We screen 10 crystals of space group P-43m for a bulk modulus of 48 GPa, within 3 GPa, calculating one candidate after another with PET-OMAD-S in UPET 0.3.1. Earlier calculations give the mean nearest-neighbour distance of each candidate, listed below.

| candidate | mean nearest-neighbour distance (Å) |
|---|---|
| CdHg3S4 | 2.532 |
| Hf3TiNi4Sn4 | 2.588 |
| Hg4TeSe3 | 2.685 |
| Mg3ZnSe4 | 2.500 |
| HfW3C4 | 2.035 |
| GaIn3As4 | 2.540 |
| Al3InAs4 | 2.486 |
| Zn4Se3O | 2.188 |
| GaIn3P4 | 2.444 |
| Be4Se3S | 2.160 |

Among crystals of space group P-43m, a larger mean nearest-neighbour distance has mostly gone with a lower bulk modulus in earlier results. The search uses this as a guide.

1. The search begins with HfW3C4, at 246 GPa.
2. Too high, so we move to a larger mean nearest-neighbour distance: Hg4TeSe3, with 2.685 Å, gives 47 GPa.

This lies within tolerance, so this crystal is the one sought.